Which of 11 crystals that contain tungsten has a maximum zone-centre phonon frequency without LO shift of 267 cm⁻¹, within 30 cm⁻¹? We calculate the maximum zone-centre phonon frequency without LO shift for one candidate at a time, with PET-OMAD-S in UPET. The mean nearest-neighbour distance of every candidate is known from earlier calculations. Here they are.

| candidate | structure | mean nearest-neighbour distance (Å) |
|---|---|---|
| WMo3 | Cmmm | 2.712 |
| Pd2W | I4/mmm | 2.696 |
| HfW | CsCl type | 2.854 |
| W4N3 | I4/mmm | 2.124 |
| Nb2W3 | I4/mmm | 2.755 |
| BaSrWMoO8 | I-4 | 1.928 |
| CdHgW2O8 | P2 | 1.910 |
| WSe3 | P4/mbm | 2.297 |
| Ti2W3 | C2/m | 2.691 |
| TaWMo2 | Heusler | 2.742 |
| NbWC | P3m1 | 2.136 |

Earlier results hold a useful hint for crystals that contain tungsten. Those with a larger mean nearest-neighbour distance tend to have a lower maximum zone-centre phonon frequency without LO shift. So the mean nearest-neighbour distance guides the search.

We start with CdHgW2O8. The result is 860 cm⁻¹.

Too high. We need a larger mean nearest-neighbour distance, so we take Ti2W3 (2.691 Å). It gives 263 cm⁻¹.

So this is the crystal we were looking for.